## Finding the biaxial strain in the (10-10) plane that gives ZnS (P6_3mc) a chosen minimum direct gap

The aim is to find the biaxial strain in the (10-10) plane giving ZnS (P6_3mc) a minimum direct gap of 2.137 eV, accurate to 0.005 eV. Each run is a PBEsol calculation in VASP. Any answer must be taken from the settings that can actually be run, which are -0.8, 0, +0.8 and +1.6 %.

Starting at -0.8 %, the result is 2.145 eV.

The first run used the setting at one end of the range, and its value came out too high. That leaves only the settings on one side, so +0.8 % is tried next. It gives 2.030 eV.

Between -0.8 % and +0.8 % the result crosses the target, so we run at 0 %, which sits between the two. This yields 2.122 eV.

Since -0.8 % and 0 % are next to each other among the settings and the target of 2.137 eV lies between their results, there is nothing further to try. Neither is within the tolerance. The nearer result is 2.145 eV, for -0.8 %, and a straight line between the two reaches the target at about -0.52 %.

All of the runs above are collected in the following table, in the order in which they were made.

| strain (%) | minimum direct gap (eV) |
|---|---|
| -0.8 | 2.145 |
| 0.8 | 2.030 |
| 0 | 2.122 |